Setting the biaxial strain in the (001) plane to match a wanted strain normal to the plane for Sb4As3I3 (C2/m)

At what biaxial strain in the (001) plane does Sb4As3I3 (C2/m) reach a strain normal to the plane of 2.809 %, to within 0.300 %? To find out, we run LDA calculations in CP2K at several settings. Calculations are possible at -2, -1, +1 and +2 %, and at no other settings.

At +2 %, the first calculation comes out at -2.439 %. The current result is too low. It is known that a crystal that is stretched in a plane usually gets thinner across it, so the search continues with -1 %. This gives 1.309 %. Going by a straight line through the two latest results, the target should be at roughly -2.2 %. So we take -2 %, the nearest available, and obtain 2.743 %. This meets the target within the tolerance. The search took three runs in total.